## Search for an electron affinity target among sheets that contain sulfur

This section searches 13 sheets that contain sulfur for an electron affinity of 5.1 eV within 0.1 eV, calculating one candidate after another with HSEsol in VASP 6.6.1. All calculations use structures previously relaxed with PBE+D3(BJ). The table lists the band gap of each candidate as obtained in earlier calculations.

```json
[
  {"candidate": "ScBiS3", "form": "single layer", "band gap (eV)": 2.779},
  {"candidate": "PtS2", "form": "single layer", "band gap (eV)": 2.691},
  {"candidate": "ZrHfS4", "form": "single layer", "band gap (eV)": 1.829},
  {"candidate": "WS2", "form": "turned 180°, S over W", "band gap (eV)": 1.915},
  {"candidate": "In2SeS", "form": "2 layers", "band gap (eV)": 2.004},
  {"candidate": "MoS2", "form": "single layer", "band gap (eV)": 2.412},
  {"candidate": "TaReS4", "form": "single layer", "band gap (eV)": 1.898},
  {"candidate": "InS", "form": "2 layers", "band gap (eV)": 2.210},
  {"candidate": "Al2SeS", "form": "parallel, Se over Al", "band gap (eV)": 2.393},
  {"candidate": "ZrS2", "form": "turned 180°, S over a deeper S", "band gap (eV)": 1.766},
  {"candidate": "ScInS3", "form": "single layer", "band gap (eV)": 1.460},
  {"candidate": "HfTiS4", "form": "single layer", "band gap (eV)": 1.090},
  {"candidate": "GaInS2", "form": "2 layers", "band gap (eV)": 2.413}
]
```

Rule from earlier results, limited to sheets that contain sulfur: a larger band gap mostly goes with a smaller electron affinity. This rule guides the choice.

ScInS3 is calculated first. Its electron affinity is 5.7 eV. Since the value lies above the target, WS2 is chosen for its larger band gap of 1.915 eV. It yields 3.8 eV. A linear estimate gives about 1.604 eV for the band gap required. Among the candidates not yet calculated, ZrS2 is closest at 1.766 eV. Its result is 5.2 eV. With this result the crystal matches the target of 5.1 eV within the tolerance, and the search stops.